This search asks which of 15 crystals of two elements has a Fermi velocity of 3.065 ×10⁵ m/s, within 0.200 ×10⁵ m/s. We calculate the Fermi velocity with LDA (VWN) in FLEUR, one candidate at a time. Before these calculations, we relax all crystal structures with PBE+D3(BJ). Each candidate comes with a known mean atomic mass, listed below.

| candidate | mean atomic mass (u) |
|---|---|
| TiS2 (P-3m1) | 37 |
| CoS (P4/nmm) | 45 |
| CrBr2 (CdI2 type) | 71 |
| WN (I4/mmm) | 99 |
| BiI (P6_3/mmc) | 168 |
| FeS (P4/nmm) | 44 |
| TaSe2 (R-3m) | 113 |
| GaSe (P6_3/mmc) | 74 |
| InP (P4/nmm) | 73 |
| InS (NiAs type) | 73 |
| LaI2 (I4/mmm) | 131 |
| BiI (rock salt) | 168 |
| CrN (I4/mmm) | 33 |
| HfTe2 (CdI2 type) | 145 |
| CuSe (P4/nmm) | 71 |

This trend holds for crystals of two elements in earlier results: as the mean atomic mass gets higher, the Fermi velocity mostly gets higher. It guides which candidate comes next.

1. First, we calculate TiS2 and obtain 3.568 ×10⁵ m/s.
2. Too high, so we choose CrN, whose mean atomic mass is lower at 33 u. Its result is 3.251 ×10⁵ m/s.

That matches the target of 3.065 ×10⁵ m/s within the tolerance, and the search ends after two runs.